It was to be determined which of 13 crystals that contain niobium has a density of states near the Fermi level of 0.29 states/eV per atom within 0.04 states/eV per atom. Candidates were calculated one after the other using the unnamed plane-wave code at the r2SCAN level.

The table below gives the volume per atom of each candidate, as obtained in earlier calculations.

\begin{tabular}{lrr}
\hline
candidate & structure & volume per atom (Å³) \\
\hline
Nb2W3 & R-3m & 16.6 \\
Nb3CN2 & I4/mmm & 11.0 \\
TaNb2Ru3 & P4/mmm & 15.8 \\
NbAu2 & P6/mmm & 17.2 \\
NbSi2C3 & P3m1 & 11.7 \\
NbSi2 & Fddd & 14.7 \\
TiTaNb2 & P4mm & 17.8 \\
Ti5Nb & P-62m & 17.5 \\
HfNbMo2 & P2/m & 17.4 \\
Nb2V2SiGe & P4mm & 15.0 \\
Sr2NbPbO6 & P4mm & 15.3 \\
TaNbMo & I4mm & 17.1 \\
NbAl6Mo & P4/mmm & 15.3 \\
\hline
\end{tabular}

Among crystals that contain niobium, a larger volume per atom has mostly been found together with a higher density of states near the Fermi level in earlier results. The choice of the next candidate is guided by this.

The search was started with HfNbMo2. Its density of states near the Fermi level was found to be 0.99 states/eV per atom.

The value exceeds the target. Accordingly, NbSi2, whose volume per atom is smaller at 14.7 Å³, was calculated next and yielded 0.27 states/eV per atom.

This crystal meets the tolerance and is recorded as the result of the search, which required two runs.